The mean nearest-neighbour distance of Pd3Sn (Cu3Au type) was to be brought to 2.818 Å, within 0.006 Å, by choosing the biaxial strain in the (001) plane. Each run used PET-OMat-S in UPET. Runs were possible only at -3, -2, -1 and 0 %.

A first calculation at 0 % returned 2.856 Å. The last value came out too high. As stretching a crystal usually moves its atoms apart, the appropriate side was clear, and -1 % produced 2.828 Å.

The value approached the target without reaching it, so -3 % was tried next. It returned 2.771 Å. The target lay between the results at -3 % and -1 %, so the next run was at -2 %, between them. It gave 2.799 Å. No available setting satisfied the tolerance. The two neighbouring runs, -2 % and -1 %, enclosed 2.818 Å between them. The nearer result belonged to -1 % (2.828 Å), and linear interpolation indicated about -1.3 %.

Below is the full sequence of runs, given in the order they were performed.

| strain (%) | mean nearest-neighbour distance (Å) |
|---|---|
| 0 | 2.856 |
| -1 | 2.828 |
| -3 | 2.771 |
| -2 | 2.799 |